We look for the biaxial strain in the (0001) plane at which the mean nearest-neighbour distance of NaPd2 (P6_3/mmc) reaches 2.8078 Å, within 0.0030 Å, using PBE in VASP. The available settings are -2.4, -1.2, 0, +1.2 and +2.4 %, and runs are limited to these.

First, at 0 %: 2.8267 Å. Next comes -1.2 %, chosen because stretching a crystal usually moves its atoms apart and the value so far is too high. This run gives 2.8066 Å. Since this falls within the tolerance, no further run is needed.